The question is which of 11 crystals that contain selenium reaches a minimum direct gap of 5.93 eV within 0.08 eV. Calculations with PBE0@PBE in GPAW address one candidate at a time. The crystal structures were relaxed beforehand with PBEsol. For each candidate the mean atomic mass is known in advance:

```
candidate   structure  mean atomic mass (u)
MgCdTeSe         P3m1                  85.8
Bi4SeS5        P2_1/m                 107.5
Cd5SeS4          Imm2                  76.9
RuSe2            Pa-3                  86.3
CdGePbSe4         I-4                 101.2
Zn3SeS2          P3m1                  56.5
Zn4Se3S            Cm                  66.3
Zn3SeS2          Imm2                  56.5
Ge2SnTe2Se       P3m1                  99.7
YAlSe3       P6_3/mmc                  70.6
BaSeO3         P2_1/m                  52.9
```

For crystals that contain selenium, earlier results indicate that minimum direct gaps mostly fall as mean atomic masses rise. Candidates are chosen accordingly.

Ge2SnTe2Se is calculated first: 1.03 eV.

That is too low. Next comes a crystal with a lower mean atomic mass: BaSeO3, at 52.9 u. It gives 5.96 eV.

With a target of 5.93 eV, this crystal meets the criterion, and no further crystals are needed.